At which biaxial strain in the (10-10) plane does the in-plane stress of GeI3 (R-3) come to -0.167 GPa, within 0.030 GPa? This is answered with calculations in VASP, using HSE06+D3. Calculations are available only at -3, -1.5, +1.5 and +3 %.

The first setting tried is +3 %. The calculation gives 0.190 GPa.

The current value is too high. From physics, more stretching needs more tensile stress. The search therefore moves to -1.5 %. This run gives -0.163 GPa.

This is within the tolerance of the target. The search stops here.